To find the pressure for which the lattice parameter c of CdPbS2 (P4/mmm) equals 5.648 Å within 0.008 Å, we run a series of PBE calculations in VASP. Runs can be carried out at 0, 2, 4 and 6 GPa but not in between or beyond these settings.

At 0 GPa, the starting point, the result is 5.765 Å.

So far the value is too high. Since pressure usually shortens the lattice parameters, the next run moves to the side that this points to, with 4 GPa, and gives 5.649 Å. This meets the tolerance, and the search ends here, having taken two runs in total.